The question was which of 11 films with (100) faces that contain arsenic had a surface energy of 1.416 J/m², within 0.040 J/m². I calculated the surface energy for one candidate at a time with SevenNet-l3i5 in SevenNet. Values of mean nearest-neighbour distance for all candidates were available from earlier calculations, as follows:

```
candidate          crystal structure    film  mean nearest-neighbour distance (Å)
SrCoNiAs2(100)                 I-4m2   4.0 Å                                2.418
In2SbAs(100)                   P-4m2  11.4 Å                                2.755
TaNbAsP(100)                    Imm2  10.2 Å                                2.507
Al2In3Sb3As2(100)               Imm2   8.9 Å                                2.664
Al3In2As5(100)                 I-4m2   8.3 Å                                2.515
NbAs2(100)                      C2/m  12.2 Å                                2.645
SrNi2As2(100)                 I4/mmm   4.2 Å                                2.385
Cr2AlAs(100)                    P2_1   9.3 Å                                2.380
Al3SbAs2(100)                   Imm2   4.1 Å                                2.493
AlIn2SbAs2(100)                 Imm2   6.5 Å                                2.621
NiRhAs(100)                   P4/nmm   7.1 Å                                2.388
```

Among films with (100) faces that contain arsenic, earlier results showed mean nearest-neighbour distance and surface energy mostly moving in opposite directions: a larger mean nearest-neighbour distance usually meant a lower surface energy. This guided the choice.

The first candidate was NiRhAs(100), and its surface energy came out as 1.170 J/m². The result was below the target, so the next candidate needed a smaller mean nearest-neighbour distance. I chose Cr2AlAs(100) (2.380 Å), which gave 1.417 J/m². The result was within the tolerance, so the search among the crystals ended here after two runs.